Which of 15 crystals that contain sulfur has a band gap of 3.8 eV within 0.2 eV? Candidates calculated in turn with mBJ using VASP. Input structures: relaxed with PBE. Listed below: candidates and mean atomic mass (known beforehand).

```
candidate,structure,mean atomic mass (u)
Cu2H2SO,Pm,29.53
BaPbS2O8,Pmc2_1,44.72
Mg7ZnS8,P3m1,30.75
SrS,rock salt,59.84
NaCuH2S2,Pccm,25.45
Zn5Cd2SeS6,R3m,58.79
ZnSO4,Pnma,26.91
Na2SO4,Fddd,20.29
GeAs2Te3S,Imm2,91.05
LiNbS3,R3c,39.21
HfTiS4,P-4m2,59.10
SiSnS4,Fmm2,45.84
Mg3ZnSeS3,Amm2,39.18
Sc3AlGa4S12,R3,41.27
Al3GaS6,R3,34.30
```

Earlier results for crystals that contain sulfur show that a higher mean atomic mass mostly goes with a smaller band gap. This guides the choice of candidates here. The first candidate, GeAs2Te3S, gives 0.0 eV. To bring the result up, SrS is calculated next, with a lower mean atomic mass of 59.84 u. It gives 3.7 eV. Accepted as the crystal looked for. Total: two runs.